For Ba2NbBiO6 (P4/mmm), which pressure brings the lattice parameter a to 4.2582 Å, within 0.0030 Å? We calculate it with PBEsol, using VASP 6.6.1. The settings we can actually compute are 0, 2, 4 and 6 GPa, and no others.

Run one, at 0 GPa: 4.2794 Å. We are too high at the moment. We know that pressure usually shortens the lattice parameters. That points to 4 GPa, which gives 4.2400 Å. The linear estimate from the last two runs is about 2.2 GPa. The nearest setting we can use is 2 GPa: 4.2594 Å. This is close enough to 4.2582 Å, within the tolerance. The search ends after three runs.